Calculations with SevenNet-0 in SevenNet are used to find the biaxial strain in the (110) plane at which the volume per atom of Al (fcc) comes to 16.169 Å³, allowing a deviation of 0.010 Å³. Only the settings -3.6, -2.4, -1.2 and 0 % are accessible to calculation.

Starting at 0 %, one obtains 16.458 Å³. The next run uses -1.2 % and gives 16.319 Å³. This setting was chosen because the value so far was too high, and stretching a crystal usually gives it more volume. A linear estimate from the last two results places the target near -2.5 %. The run is therefore made at -2.4 %, the closest setting available, and yields 16.226 Å³. On a linear estimate from the preceding two runs, the target should be met near -3.1 %. The next run is at -3.6 %, the nearest setting available, and gives 16.167 Å³. The result is thus close enough to the target, and the search is complete after four runs.

A complete list of the runs, arranged in the order in which they were made, is given below.

```
strain (%)  volume per atom (Å³)
0                         16.458
-1.2                      16.319
-2.4                      16.226
-3.6                      16.167
```